For MgF2 (rutile), the question is which strain along [001] under uniaxial stress gives a volume per atom of 10.938 Å³ within 0.009 Å³. Each run is a PBEsol calculation in VASP. Calculations are available only at -2, -1, 0, +1 and +2 %.

First run: +2 %, giving 10.988 Å³. The last result is too high. As stretching a crystal usually gives it more volume, the next candidate is +1 %, whose run gives 10.941 Å³. This value is close enough to 10.938 Å³, so no further runs are needed. Total: two runs.